**Finding the pressure that gives Mg6Sb3As (R-3m) a wanted lattice parameter c**

The task is to find the pressure at which the lattice parameter c of Mg6Sb3As (R-3m) reaches 11.501 Å, within 0.010 Å. We answer it with r2SCAN calculations in VASP 6.6.1. Calculations are available only at 0, 1, 2, 3 and 4 GPa, so the answer has to be chosen from among these settings.

Starting at 0 GPa, the result is 11.568 Å.

We know that pressure usually shortens the lattice parameters. With the value so far too high, this tells us to continue with 1 GPa, and that run yields 11.500 Å. With this result inside the tolerance, the search is finished.